### Finding the share of C replaced by Si at which TaC (rock salt) reaches a target lattice parameter a

We look for the share of C replaced by Si that brings the lattice parameter a of TaC (rock salt) to 5.098 Å (tolerance 0.020 Å), using PBE in VASP. Runs are possible only at 0, 25, 50, 87.5 and 100 %.

Starting at 100 %, the calculation returns 5.152 Å. The opening run takes an extreme setting. Its value comes out too high, so only the settings on one side stay in play. Next is 50 %, which gives 4.840 Å. A linear estimate places the target at about 91 %. Since 87.5 % is the nearest available setting, the next run uses it and gives 5.092 Å. That is within the tolerance. The search ends after three runs.